A search among crystals of space group C2 for a given minimum direct gap

The question here is which of 9 crystals of space group C2 has a minimum direct gap of 4.1 eV, within 0.1 eV. The minimum direct gap is calculated one candidate at a time with r2SCAN+D3(BJ) in GPAW 26.7.0. Before these calculations, all structures were relaxed with PBE+D3(BJ). The following table lists the candidates together with their known mean atomic mass.

| candidate | mean atomic mass (u) |
|---|---|
| CuAuO4F2 | 45.31 |
| AlPTe2S2 | 62.88 |
| InPTe2S2 | 77.52 |
| KCuH2O2 | 22.78 |
| Hg3TeS2 | 132.25 |
| SeS | 55.52 |
| ZnHg2Se3 | 117.25 |
| KLiH2O2 | 13.34 |
| ZnHg2Te3 | 141.56 |

For crystals of space group C2, previous results indicate that the minimum direct gap is mostly smaller where the mean atomic mass is higher. This trend is used to choose candidates.

For ZnHg2Se3, the first crystal calculated, the result is 1.1 eV. Since the value is too low, the next candidate is KLiH2O2, with a lower mean atomic mass of 13.34 u. Its result is 4.1 eV. Since this is within the tolerance of the target, no further crystals need to be examined.